There are 12 crystals that contain yttrium to choose from. We want one whose Young's modulus is 251.86 GPa, within 8.00 GPa, and we calculate one candidate at a time with PET-OMAD-S in UPET 0.3.1. For every candidate, the formation energy is already known from earlier calculations. Here they are.

```
candidate,formation energy (eV/atom)
YInN2 (P4/mmm),-0.824
YIn2N3 (Immm),-0.527
KYAu10 (P6/mmm),-0.253
Y3ScPt4Sb4 (P-43m),-1.216
YTi3N4 (Pm-3m),-1.735
YCu2Sn (Heusler),-0.410
Y3AgIr2 (P-3m1),-0.654
Y3ZnTl2 (P-3m1),-0.435
YZn (CsCl type),-0.366
YSc3As4 (R-3m),-1.451
Y2ScInN4 (R3m),-1.396
YSc2InN4 (I-4m2),-1.414
```

Among crystals that contain yttrium, a higher formation energy has mostly gone with a lower Young's modulus in earlier results. This helps us decide which candidate to try. Our first calculation is for YZn. The Young's modulus is 77.68 GPa. The result falls short of the target. So we look for a lower formation energy and take Y2ScInN4, with -1.396 eV/atom. Its result is 251.65 GPa. The result lies within the tolerance, so we have found the crystal we wanted after two runs.